Matching a required effective electron mass within a set of crystals of space group R32 that contain oxygen

Calculations with r2SCAN in GPAW were run on one candidate at a time to find which of 8 crystals of space group R32 that contain oxygen had an effective electron mass of 0.526 mₑ, within 0.010 mₑ. These calculations started from structures that had already been relaxed with PBE. Values of band gap for each candidate, taken from earlier calculations, were as follows.

| candidate | band gap (eV) |
|---|---|
| AlInO3 | 3.0 |
| KBe2BO3F2 | 6.6 |
| LuGaO3 | 3.3 |
| SrY2SnO6 | 1.8 |
| LuYAl2O6 | 5.9 |
| LuInO3 | 2.8 |
| YAlO3 | 4.8 |
| LuYO3 | 4.8 |

Earlier results for crystals of space group R32 that contain oxygen showed that those with a larger band gap mostly had a larger effective electron mass. This guided the choice of candidates.

1. For the first candidate, LuGaO3, the calculated effective electron mass was 0.323 mₑ.
2. The result was below the target, so the next candidate had a larger band gap. This was YAlO3 (4.8 eV), which gave 0.524 mₑ.

This crystal was accepted as the one sought, which ended the search.